The task: find among 12 crystals that contain zinc one whose effective electron mass is 0.300 mₑ, within 0.010 mₑ. I worked through the candidates one at a time with PBEsol in VASP 6.6.1. The structures themselves come from an earlier relaxation with PBE. The table below lists the minimum direct gap for every candidate, taken from earlier calculations.

```
candidate,structure,minimum direct gap (eV)
HfZn2SnN4,Pc,1.2
MgZnSi4O10,Amm2,4.2
MgZnSn4O10,Amm2,1.3
Zn2Pb2Te3Se,R3m,1.2
Zn3Sb2O8,C2/c,1.3
MgZnCdO3,P3m1,0.4
ZnBe3Te2S2,R3m,1.6
MgZnW2O8,P2,3.0
ZnCdP4,F222,1.5
ZnCdSi2O6,R3,2.9
MgHf2ZnO6,R3,4.3
Mg4ZnO5,R-3m,3.1
```

Earlier results for crystals that contain zinc show that those with a larger minimum direct gap mostly have a larger effective electron mass, and I used this to guide my choice.

First up is MgZnSn4O10, with an effective electron mass of 0.229 mₑ. Falling short of the target, I turned to a crystal with a larger minimum direct gap, ZnCdP4 at 1.5 eV. It gives 0.298 mₑ. This crystal fits the target of 0.300 mₑ, and I stopped there after two runs.